At what pressure does the maximum zone-centre phonon frequency without LO shift of ZrNi2Si2 (I4/mmm) come to 523.90 cm⁻¹, within 2.00 cm⁻¹? To answer this, we carried out PBEsol calculations with VASP 6.6.1. The setting can take only the values 0, 2.5, 5 and 7.5 GPa, and no other values were available for the calculations.

Starting at 2.5 GPa, we obtain 512.65 cm⁻¹. This is too low, and a single run does not show in which direction to move, so a second run was made at 7.5 GPa. It gives 534.98 cm⁻¹. Fitting a straight line to the last two points gives an estimate of about 5.0 GPa. The next run is at the nearest available setting, 5 GPa, and gives 524.10 cm⁻¹. This value is close enough to the target of 523.90 cm⁻¹, and no further runs are needed.

Each run mentioned in the text appears in the table below, arranged in the order of calculation.

| pressure (GPa) | max. phonon at Γ, no LO shift (cm⁻¹) |
|---|---|
| 2.5 | 512.65 |
| 7.5 | 534.98 |
| 5 | 524.10 |